The target is a lattice parameter c of 5.3011 Å for ZrW2Mo (P2/m), with a tolerance of 0.0060 Å. We vary the pressure and calculate each setting with MACE-MPA-0 in MACE. The choice is limited to 0, 5, 10 and 20 GPa. Runs at other settings are not possible.

A first run at 0 GPa yields 5.3299 Å.
The result so far is too high, and pressure usually shortens the lattice parameters. On that basis the search continues with 10 GPa, which returns 5.2663 Å.
Following a straight line through the last two runs leads to roughly 4.5 GPa. The closest available setting, 5 GPa, yields 5.2970 Å.
The result lies within the tolerance, which completes the search after three runs.